The question here concerns Cd6Te5Se (P31m): what biaxial strain in the (0001) plane brings its density to 5.43 g/cm³, give or take 0.01 g/cm³? Calculations with PBE, carried out in VASP, provide the answer. The calculations, however, can only be carried out at 0, +0.8, +1.6 and +2.4 %, and at no other settings.

We begin at 0 %, where the calculation yields 5.48 g/cm³. The result up to this point is too high. It is known that stretching a crystal usually lowers its density, so the setting has to be shifted accordingly, and with +0.8 % the calculation gives 5.43 g/cm³. The result is close enough to the target value of 5.43 g/cm³ to fall within the tolerance, and the search is complete after two runs.